## Screening crystals that contain cobalt by Debye temperature

There are 12 crystals that contain cobalt to choose from, and the one wanted has a Debye temperature of 208.36 K, to within 5.00 K. Its Debye temperature is found by calculations with PET-OMat-S in UPET 0.3.1, done for one candidate after another.

Earlier calculations give the volume per atom for every candidate, as shown in the following table.

```
candidate          structure  volume per atom (Å³)
Mn2Co2SbAs             P-4m2                  15.2
TiTaCo9W                P3m1                  11.7
TaNbCo4                 R-3m                  12.6
MnAlCo2               P4/mmm                  11.5
TiCoF6                P4/mmm                  15.4
LiFe3Co3Si2Ge2           R3m                  12.1
ScCo2            cubic Laves                  13.6
TiCoAs          half-Heusler                  14.7
MnCo2                   Fmmm                  11.3
Ba2Mg3Hf2Co2            P2/m                  25.1
Co3NiPd2O6              C2/m                  10.4
Co2Ni5Pt              I4/mmm                  11.5
```

Earlier results for crystals that contain cobalt show that those with a larger volume per atom mostly have a lower value of the Debye temperature. This was used to guide the choice of candidates. The search starts with LiFe3Co3Si2Ge2, which gives 478.71 K. The value is too high. The next choice is therefore Ba2Mg3Hf2Co2, which has a larger volume per atom of 25.1 Å³, and its result is 205.04 K. With this value inside the tolerance, this crystal is the one that was looked for.